# Determination of the share of Ti replaced by Sc at which TiSi (Pnma) attains a target distance to the site's neighbours

We searched for the share of Ti replaced by Sc that brought the distance to the site's neighbours of TiSi (Pnma) to 2.625 Å, within 0.004 Å, using PBE calculations performed with Quantum ESPRESSO. The grid of settings comprised 0, 6.25, 12.5 and 25 % only.

The first run, at 12.5 %, gave 2.687 Å. Since the value was above the target and one run gave no indication of direction, a second calculation was performed at 25 %, yielding 2.715 Å. Since the previous step went the wrong way, a run at 0 %, on the opposite side, was carried out. It yielded 2.628 Å. The value was within the tolerance, and the search was complete after three runs.